Progress on finding the biaxial strain in its plane that gives WS2 (single layer) the wanted band gap

For WS2 (single layer) we set out to find the biaxial strain in its plane at which its band gap reaches 1.516 eV, within 0.020 eV, by calculation with LDA (VWN)+SOC in FLEUR. Structural relaxation had already been carried out with PBEsol before these values were calculated. The calculations could only be carried out at 0, +0.75, +1.5 and +3 %, so the answer has to be read from these settings.

We began at 0 % and obtained 1.636 eV. After the first run, made at an extreme of the range, came out too high, the direction of the search was fixed, and the following run at +1.5 % produced 1.457 eV. A straight line through the last two runs reaches the target at about +1.01 %. The nearest available setting is +0.75 %, and the run there gave 1.556 eV. With the neighbouring settings +0.75 % and +1.5 % bracketing the target of 1.516 eV but neither result within the tolerance, the search concluded without success. Of the two, +0.75 % came nearest, at 1.556 eV. Linear interpolation between them gives an estimate of about +1.05 %.